### Searching films with (11-20) faces for a target surface energy

Target: a surface energy of 1.78 J/m², within 0.09 J/m². Candidates: 10 films with (11-20) faces. I calculate them one by one with PET-OMAD-S, in UPET.

From previous calculations, the candidates have the following mean nearest-neighbour distances:

```
candidate          crystal structure   film  mean nearest-neighbour distance (Å)
Ti2PN(11-20)                    R-3m  4.8 Å                                2.163
AlGa2As2P(11-20)                P3m1  4.0 Å                                2.355
HfCdAu2Sn2(11-20)                R3m  9.2 Å                                2.750
Al2In(11-20)               CdI2 type  7.5 Å                                2.809
Zn4CdSe5(11-20)                  R3m  8.1 Å                                2.415
MgZn3O4(11-20)                  R-3m  7.6 Å                                2.037
AlGa4P5(11-20)                   R3m  5.8 Å                                2.329
MoP(11-20)                   WC type  8.0 Å                                2.401
GeBiTe2(11-20)                  R-3m  8.3 Å                                2.834
TaN(11-20)                   WC type  5.9 Å                                2.093
```

Earlier results for films with (11-20) faces show that those with a larger mean nearest-neighbour distance mostly have a lower surface energy. I use this to choose candidates. I start with HfCdAu2Sn2(11-20). Its surface energy comes out at 1.07 J/m². Below target. The next choice is Zn4CdSe5(11-20), with a smaller mean nearest-neighbour distance of 2.415 Å, giving 0.35 J/m². Zn4CdSe5(11-20) went the wrong way, contrary to the rule of thumb. The mean nearest-neighbour distance does not decide everything. The search goes on. As that fell short of the target, MgZn3O4(11-20) followed, a crystal with a smaller mean nearest-neighbour distance (2.037 Å), and it gave 1.75 J/m². This crystal fits, which ends the search.